The search varies the thickness of a film with (010) faces until the density of states near the Fermi level of Nb2AsP (Imm2) matches 0.49 states/eV per atom within 0.03 states/eV per atom, using r2SCAN+D3(BJ)-ATM in the unnamed plane-wave code. Only the settings 5.1, 8.5, 11.9 and 15.3 Å are available for this search.

Starting at 8.5 Å, the calculation gives 0.65 states/eV per atom. The value is too high, and a single run gives no direction, so the next run uses 5.1 Å. It yields 0.91 states/eV per atom. The value moved away from the target. A run on the other side, at 11.9 Å, gives 0.48 states/eV per atom. This result is close enough to 0.49 states/eV per atom, and the search ends after three runs.